### Setting the volume per atom of MgTe (NiAs type) by means of share of Mg replaced by Zn

The task is to find the share of Mg replaced by Zn at which the volume per atom of MgTe (NiAs type) reaches 24.366 Å³, within 0.100 Å³. Calculations with PBEsol in the unnamed plane-wave code answer this. Calculations are available only at 0, 16.7, 50, 83.3 and 100 %.

A first calculation at 16.7 % yields 25.309 Å³. This value is too high. One run does not show which way to go. A second run is therefore made at 0 %. It gives 25.766 Å³. By a straight line through the last two results, the target lies at about 51 %. Of the available settings, 50 % is nearest. It yields 24.396 Å³. This value is close enough to the target. The search is complete.

The following table repeats the runs from the text. Their order matches the order in which they were made.

```
share replaced (%)  volume per atom (Å³)
16.7                              25.309
0                                 25.766
50                                24.396
```